### Search among crystals of four elements for a crystal with the wanted longitudinal speed of sound

Which of these 13 crystals of four elements comes to a longitudinal speed of sound of 3.73 km/s within 0.20 km/s? Candidates are taken one at a time, with PBEsol calculations in VASP. Earlier calculations give the following values of mean nearest-neighbour distance for the candidates.

```
candidate   structure  mean nearest-neighbour distance (Å)
Al6Sb2AsP3         C2                                 2.44
MgCd2Te2S       I-4m2                                 2.67
Mg6WSO12          R-3                                 1.86
SnPbSeS          Pmm2                                 2.86
SrLiIn3P4       P-43m                                 2.56
Si2GeSnO8        Cmmm                                 1.83
AlB2SbP2        I-4m2                                 2.13
YSc4InN6           Cm                                 2.24
Y3ScPt4Sb4      P-43m                                 2.78
Al3GaSbAs3       Amm2                                 2.49
BaSr3Li4P4       C2/m                                 2.75
YAlGaN3          P2_1                                 1.96
LiMg2AlSe4      I-42m                                 2.46
```

Previous results suggest that, for crystals of four elements, the longitudinal speed of sound is mostly lower where the mean nearest-neighbour distance is larger. Candidates are picked with this in mind.

1. First up is YAlGaN3, which gives 7.16 km/s.
2. As the result is above the target, the next candidate should have a larger mean nearest-neighbour distance. MgCd2Te2S, at 2.67 Å, comes out at 3.60 km/s.

With 3.60 km/s for MgCd2Te2S, the target of 3.73 km/s is met, and the search ends after two runs.